The task is to find the biaxial strain in the (10-10) plane at which MgZn5O6 (P31m) has a mean nearest-neighbour distance of 1.982 Å, within 0.001 Å. The calculations use PET-OMAD-S in UPET 0.3.1. The available settings are limited to -1, 0, +1 and +2 %.

A first calculation at 0 % yields 1.971 Å. So far the value is too low. It is known that stretching a crystal usually moves its atoms apart. This points to +2 % as the next setting. The result is 1.982 Å. This lies within the tolerance. The search ends after two runs.